For ZnO (zinc blende), the question was which pressure would bring the Young's modulus to 93.43 GPa, within 0.60 GPa. Runs with PET-OMAD-S in UPET 0.3.1 were made to settle it. The available settings were 0, 1.5, 3 and 6 GPa, and no calculations were made between or beyond them.

Starting at 0 GPa, we found 106.06 GPa. With the first run at the end of the available range and its result too high, every remaining candidate lay on one side. We took 3 GPa next and obtained 99.97 GPa. Treating the last two results as lying on a straight line gave an estimate of about 6.2 GPa, so the next run was made at 6 GPa, yielding 93.13 GPa. The result was close enough to 93.43 GPa, within the tolerance, and the search stopped here.